### Finding the biaxial strain in its plane that gives W2TeSe3 (single layer) a desired film height

The question addressed here is at which biaxial strain in its plane the film height of W2TeSe3 (single layer) reaches 3.55 Å, within 0.01 Å, and it is answered by MACE-MPA-0 calculations in MACE. Calculations are available only at 0, +0.8, +1.6 and +3.2 %, so the answer can be given only in terms of these settings.

The search begins at +3.2 %, where the calculation yields 3.48 Å. The opening run used a setting at the limit of the range, and its value turned out to be too low. This left only one side of the range open, so the search moved on to +1.6 %, where the value was 3.53 Å. From a straight line through the last two results, the target should be reached at about +0.96 %, and the run at the nearest available setting, +0.8 %, yields 3.55 Å. With this value inside the tolerance, the search is complete, having taken three runs in total.